### A crystal of the required bulk modulus among crystals that contain silicon

The target was a bulk modulus of 89 GPa, with a tolerance of 5 GPa, and the candidates were 10 crystals that contain silicon. Each run used r2SCAN in VASP and covered a single candidate.

The table below lists the formation energy of each candidate, taken from earlier calculations.

```
candidate          structure  formation energy (eV/atom)
Ga4SiGeSe2               I-4                       -0.33
Ni4Si5Ge3              P-43m                       -0.23
SiGe              I2_12_12_1                        0.01
Si3Sn                   Fmm2                        0.21
Si3Sb4                 P-43m                        0.20
Si2CO6                    C2                       -2.33
CdSiAsP           I2_12_12_1                       -0.24
SiSn                    R-3m                        0.26
TaSi2                 P6/mmm                        0.09
SrSiO3      cubic perovskite                       -3.02
```

Earlier data on crystals that contain silicon showed a higher formation energy mostly paired with a lower bulk modulus. The next candidate was chosen with this in mind.

1. For the first candidate, SrSiO3, the calculation gave 229 GPa.
2. Being too high, the result led to the choice of Ga4SiGeSe2, a crystal with a higher formation energy of -0.33 eV/atom, which yielded 62 GPa.
3. Since the value was below the target, the search moved to a lower formation energy with Si2CO6, at -2.33 eV/atom, which gave 90 GPa.

This crystal met the target within the tolerance, and the search ended after three runs.